We seek the pressure at which W3Mo5N8 (P-6m2) has a lattice parameter c of 22.747 Å, within 0.006 Å. The answer comes from PBEsol calculations in VASP 6.6.1. The available settings are 0, 2, 4 and 8 GPa. No others can be used.

The first run, at 0 GPa, gives 22.779 Å.

A value that is too high calls for a change of setting. Since pressure usually shortens the lattice parameters, the change went toward 2 GPa. This gave 22.748 Å.

This meets the target of 22.747 Å within the tolerance. The search ends after two runs.